### Finding the pressure that gives BaNaTiBiO6 (F-43m) a chosen lattice parameter a

The aim is to find the pressure at which the lattice parameter a of BaNaTiBiO6 (F-43m) reaches 8.11 Å, within 0.01 Å. Calculations with r2SCAN in VASP 6.6.1 are used to answer this. The choice is limited to 0, 3, 6 and 12 GPa, because runs were possible only at these settings.

The search begins at 12 GPa, and the result there is 7.93 Å.

Up to this point the value was too low. It is known that pressure usually shortens the lattice parameters, so the search moved to 3 GPa and obtained 8.06 Å.

A straight line through the last two runs reaches the target at about -0.5 GPa. The nearest available setting is 0 GPa, which gives 8.11 Å.

The result lies close enough to 8.11 Å to count as a match, and the search stopped here.